# Which of the point defects in crystals that contain scandium has the defect formation energy we are after

Here is the search for a defect formation energy of 4.5 eV, within 0.5 eV, among 14 point defects in crystals that contain scandium. Each candidate was calculated in turn with PBEsol in VASP 6.6.1. For each candidate, the outward shift of the neighbours is known from previous calculations:

| candidate | crystal structure | defect | mean outward shift of neighbours (Å) |
|---|---|---|---|
| YScFe4 | F-43m | Y vacancy, cell of 23 atoms | −0.076 |
| YScN2 | P4/mmm | N vacancy (next to 4 Sc and 2 Y), cell of 31 atoms | 0.094 |
| Sc2CS | R3m | C vacancy, cell of 27 atoms | 0.140 |
| Y2ScAlO6 | R-3 | Sc vacancy, cell of 39 atoms | 0.129 |
| YSc2In3N6 | P3m1 | Sc vacancy (site 1 of 2), cell of 35 atoms | 0.166 |
| YScO3 | C2/m | Sc vacancy, cell of 29 atoms | 0.311 |
| ScInSi2O7 | C2 | Si vacancy, cell of 32 atoms | 0.361 |
| NaScCdHg | P4mm | Sc-on-Cd antisite, cell of 32 atoms | 0.024 |
| Sc2AlGaN4 | P3m1 | N vacancy (next to 1 Al and 3 Sc), cell of 31 atoms | −0.043 |
| ScHfFe4 | F-43m | Sc-on-Fe antisite, cell of 24 atoms | 0.069 |
| ScAlMgO4 | R3m | O vacancy (next to 1 Mg and 3 Sc), cell of 27 atoms | −0.012 |
| Sc3In | Cu3Au type | In vacancy, cell of 31 atoms | 0.023 |
| ScAlCu2O4 | P2/m | Al vacancy, cell of 31 atoms | 0.333 |
| ScInCu2O4 | R-3m | Cu-on-In antisite, cell of 32 atoms | −0.083 |

To choose, I relied on what earlier results show for point defects in crystals that contain scandium: where the outward shift of the neighbours is larger, the defect formation energy is mostly higher too. The first candidate was the Sc vacancy in Y2ScAlO6, and its defect formation energy came out as 13.0 eV. Too high, so I picked the Cu-on-In antisite in ScInCu2O4, whose outward shift of the neighbours of −0.083 Å is smaller. Its result was 2.9 eV. Going by a straight line through the last two results, an outward shift of the neighbours of about −0.049 Å should hit the target. That made the N vacancy in Sc2AlGaN4, with −0.043 Å, the next choice, and it gave 4.2 eV. That matches the target of 4.5 eV, so the search among the crystals ended here after three runs.